### Selection of a crystal with a target effective electron mass from crystals that contain nitrogen

An effective electron mass of 0.16 mₑ, within 0.01 mₑ, was sought among 11 crystals that contain nitrogen by calculating one candidate at a time with PBE+D4 in CP2K 2026.2.

The following table gives the band gap of the candidates, taken from earlier calculations.

| candidate | structure | band gap (eV) |
|---|---|---|
| GaB2SbN2 | Cm | 0.3 |
| Al2PN | Pmc2_1 | 0.6 |
| ZnSiN2 | R3m | 0.9 |
| Al4As2PN | I-4 | 0.9 |
| Ca3SbN | Pm-3m | 0.3 |
| B3PN2 | Amm2 | 0.7 |
| B4PN3 | Imm2 | 0.6 |
| SrZnNF | P4/nmm | 1.3 |
| Ba2H3NO6 | P-62m | 2.7 |
| Ba6Bi2PN | P-3m1 | 0.3 |
| Ba6Bi2PN | P-6m2 | 0.3 |

For crystals that contain nitrogen, earlier results indicate that the effective electron mass is mostly larger where the band gap is larger. This was taken into account when the candidates were chosen.

A value of 3.89 mₑ was obtained for the first candidate, Ba2H3NO6.

This result is too high, so a candidate with a smaller band gap was taken next: GaB2SbN2, with a band gap of 0.3 eV. It gave 0.16 mₑ.

This crystal was therefore identified as the one sought, after two runs.